The question is at which share of Ge replaced by As the lattice parameter a of Si3Ge2C (Cm) reaches 13.701 Å, within 0.003 Å. Calculations with PET-OMat-S in UPET 0.3.1 answer it. Runs are available only at 0, 8.33, 12.5 and 25 %.

The first setting is 12.5 %. It gives 13.676 Å.

This is too low. One run does not show which way to go. So a second run is made at 25 %. It gives 13.640 Å.

A straight line through the last two points crosses the target at about 3.8 %. The run at 0 %, the nearest setting, gives 13.703 Å.

This meets the target of 13.701 Å within the tolerance. The search is complete.

For reference, the runs are listed below in the order in which they were made.

```
share replaced (%)	a (Å)
12.5	13.676
25	13.640
0	13.703
```